The goal is to find, among 13 crystals that contain nitrogen, one with a density of states near the Fermi level of 0.32 states/eV per atom ± 0.02 states/eV per atom. Each candidate is calculated with rVV10 in the unnamed code. For each candidate, the mean nearest-neighbour distance is already known from previous calculations:

\begin{tabular}{lr}
\hline
candidate & mean nearest-neighbour distance (Å) \\
\hline
Ga2IN (P-6m2) & 2.467 \\
B3SbN4 (P-6m2) & 1.740 \\
TcBrN (P-6m2) & 2.378 \\
ScB3N4 (Imm2) & 1.521 \\
HfTaCN (Pmm2) & 2.284 \\
AlBAsN (P3m1) & 1.957 \\
ScBN2 (C2/m) & 1.655 \\
Al2BrN (P-6m2) & 2.260 \\
NbN (rock salt) & 2.230 \\
ThN (rock salt) & 2.608 \\
TaNbCN (Pmm2) & 2.259 \\
GaInSbN (Cm) & 2.234 \\
AlGaSbN (P3m1) & 2.132 \\
\hline
\end{tabular}

Previous results for crystals that contain nitrogen show mean nearest-neighbour distance and density of states near the Fermi level rising together in most cases, with a larger mean nearest-neighbour distance usually paired with a higher density of states near the Fermi level. This guides the selection.

The search begins with HfTaCN, whose density of states near the Fermi level is 0.64 states/eV per atom. That is too high, so a crystal with a smaller mean nearest-neighbour distance comes next: B3SbN4, with a mean nearest-neighbour distance of 1.740 Å. It gives 0.31 states/eV per atom. This crystal matches the target of 0.32 states/eV per atom, and the search ends after two runs.